Here is how I searched 10 crystals of four elements for a volume per atom of 11.4 Å³, to within 0.2 Å³. Each candidate was calculated separately with PBE+U in VASP.

The mean atomic mass is already known for every candidate, and I list it below.

| candidate | structure | mean atomic mass (u) |
|---|---|---|
| CoGe2Pb2O7 | P-42_1m | 61 |
| Li4FeAgO4 | Aea2 | 26 |
| FeCuGe2O6 | C222 | 36 |
| Na3Cr4Co5O16 | P1 | 30 |
| LiCrCu2O3 | P4_2/mnm | 33 |
| BaSrV2O6 | P6_3/mmc | 42 |
| TaFe2Ag3O6 | C2/m | 59 |
| FePbCO4 | Cmce | 48 |
| Sr3VNiO7 | I4mm | 40 |
| Ba2SrCr2O6 | I4/mmm | 51 |

From what we already know about crystals of four elements, a larger volume per atom usually comes with a higher mean atomic mass. That guided the next pick. The first candidate was FeCuGe2O6. Its volume per atom is 16.5 Å³. The result exceeded the target, and a candidate with a lower mean atomic mass was chosen, Li4FeAgO4 at 26 u. This gave 11.1 Å³. Following a straight line through the last two results, the target lies at a mean atomic mass of about 27 u. The nearest crystal left is Na3Cr4Co5O16 (30 u), and its result was 10.8 Å³. With Na3Cr4Co5O16 I ended up further from the target, which the rule of thumb didn't predict. Other factors besides mean atomic mass must matter. I kept going. As the last result was too low, the search moved to a higher mean atomic mass and took LiCrCu2O3 (33 u), giving 11.3 Å³. So this is the crystal I was looking for, and I stopped after four runs.